## How the biaxial strain in the (001) plane is chosen to give MgSe (rock salt) a wanted density

The task is to find the biaxial strain in the (001) plane at which MgSe (rock salt) has a density of 4.168 g/cm³, within 0.010 g/cm³. For this, calculations are made with PBEsol in VASP. Runs are restricted to a fixed set of settings, namely -1.2, 0, +1.2 and +2.4 %.

At 0 %, the first run gives 4.244 g/cm³. So far the result is too high. It is known that stretching a crystal usually lowers its density. Accordingly, +2.4 % is tried next, and 4.098 g/cm³ is obtained. A straight line through the last two runs reaches the target at about +1.2 %. The nearest setting available is +1.2 %, where 4.170 g/cm³ is obtained. The target is therefore met within the tolerance, and the search ends here after three runs.

All runs described above are listed in the table below, in the order in which they were made.

| strain (%) | density (g/cm³) |
|---|---|
| 0 | 4.244 |
| 2.4 | 4.098 |
| 1.2 | 4.170 |